At what pressure does Mg3Cd3Sb4 (P-42m) have a lattice parameter a of 6.496 Å, within 0.020 Å? PBEsol runs in GPAW 26.7.0 are used to find out. At 0, 1.5, 3 and 6 GPa a run is possible, and at no other setting.

Run one: 3 GPa, giving 6.548 Å. Current value: too high. It is known that pressure usually shortens the lattice parameters. Accordingly, 6 GPa comes next and gives 6.455 Å. With 3 GPa and 6 GPa adjacent and the target of 6.496 Å between their results, the search can go no further. Each misses the tolerance. The closer one is 6 GPa, giving 6.455 Å. A line through both results meets the target at about 4.7 GPa.